### The formation energy of crystals of space group Pm that contain tellurium and the choice of a suitable crystal

From 10 crystals of space group Pm that contain tellurium, a crystal is to be identified whose formation energy is -0.724 eV/atom, within 0.020 eV/atom. The formation energy is obtained one candidate at a time from PBEsol calculations in VASP 6.6.1. For each candidate, the already known mean atomic mass is listed below.

```
candidate        mean atomic mass (u)
Mg2Zn2Cd4Te5Se3                    94
Zn5HgTe6                          108
Zn2Hg2TeSe3                       112
Mg3Zn3Hg4Te6S4                     98
Ag3AuHg4Te4I4                     146
Sn2Pb6TeSe5S2                     129
Mg6Te3Se2S                         60
ZnGeTe3                           104
Mg7HgTe8                           87
Sn2Pb6Te3Se5                      141
```

Among crystals of space group Pm that contain tellurium, a higher mean atomic mass has in earlier results mostly gone with a higher formation energy, and the search is guided accordingly.

The search begins with Ag3AuHg4Te4I4. Its formation energy is calculated to be -0.219 eV/atom. As the value exceeds the target, the next candidate should have a lower mean atomic mass. This is Mg2Zn2Cd4Te5Se3, at 94 u, which gives -0.556 eV/atom. The last two results, joined by a straight line, point to a mean atomic mass of about 68 u. The nearest candidate left is Mg6Te3Se2S (60 u), which gives -1.029 eV/atom. A straight line through the last two results puts the target at a mean atomic mass of about 82 u. Of the crystals left, Mg7HgTe8 comes nearest, with 87 u. It gives -0.733 eV/atom. The result matches the target of -0.724 eV/atom within the tolerance, so this crystal is the one looked for, found after four runs.